In this search, the setting that changes is the strain along [010] under uniaxial stress, and the goal is a minimum direct gap of 2.705 eV for Al5GaAs6 (Pmm2), within 0.010 eV. All runs use PBE0@PBE in GPAW 26.7.0. Before these calculations, each structure was relaxed with another method, PBEsol. Only the following settings can be computed: -1, 0, +1 and +2 %.

At +2 %, the starting point, the result is 2.554 eV.

The first run already used a setting at one end of the available range, and its result came out too low. That leaves only settings on one side to try, so the next run uses +1 %. It gives 2.634 eV.

If the result changed in a straight line, the target would lie at about +0.1 %. The run at 0 %, the nearest available setting, gives 2.700 eV.

With this, the target of 2.705 eV is met within the tolerance, and no further runs are needed.